## Finding a crystal with a chosen formation energy among crystals that contain molybdenum

One at a time, candidates from 10 crystals that contain molybdenum are calculated with SevenNet-0 in SevenNet, until one shows a formation energy of -0.1646 eV/atom within 0.0300 eV/atom.

Earlier calculations provide the volume per atom for all candidates, shown in the table.

```
candidate     structure  volume per atom (Å³)
CrMoSi2            P2_1                 13.46
TaWMo2             Cmm2                 16.52
Ta3VMo2C6            Pm                 10.70
NbMo2         CdI2 type                 16.66
W3Mo2            I4/mmm                 16.14
TiTa2Nb2MoN6        P-6                 11.46
AgPtMo2            Pmm2                 15.83
HfNbRu2Mo4       P4/mmm                 16.24
W2MoSi6            C222                 13.62
TaMoN            P4/nmm                 12.56
```

The choice is guided by a trend seen in earlier results for crystals that contain molybdenum: those with a larger volume per atom mostly show a higher formation energy.

Starting with Ta3VMo2C6, the formation energy comes out at -0.3934 eV/atom. Too low, so TaMoN is tried next, with a larger volume per atom of 12.56 Å³. Its result is -0.8448 eV/atom. The result for TaMoN moved away from the target, against the rule of thumb, so the volume per atom is not all that counts. The search continues. To bring the value up, a crystal with a larger volume per atom is chosen: TaWMo2, at 16.52 Å³. It gives -0.1392 eV/atom. This is the crystal the search was looking for, found after three runs.